## Search among crystals that contain sulfur for a given band gap

Target: a band gap of 0.7 eV, within 0.1 eV. Candidates: 11 crystals that contain sulfur. Method: MS2 in GPAW 26.7.0, one candidate at a time. The crystal structures were relaxed with LDA before these calculations. For all candidates, the mean atomic mass is known in advance:

```
candidate    structure  mean atomic mass (u)
GeBiSbS4         I-4m2                    76
Zn4SeS3          P-43m                    55
Zn4Se3S          P-43m                    66
Zn2SeS           P-4m2                    60
ZnS        zinc blende                    49
Al2GaInS6           Cm                    43
Zn2SeS             R3m                    60
NaTaSeS          P-6m2                    79
NaNbSeS          P-6m2                    57
Hg2SeS             R3m                   128
Mg2SeS             R3m                    40
```

Among crystals that contain sulfur, a higher mean atomic mass mostly goes with a smaller band gap. Earlier results show this, and the search uses it. The search begins with Zn2SeS (P-4m2), which gives 2.1 eV. This is too high. So a crystal with a higher mean atomic mass is next: NaTaSeS, with 79 u. It gives 0.7 eV. Done. NaTaSeS gives 0.7 eV, which meets the target. Total: two runs.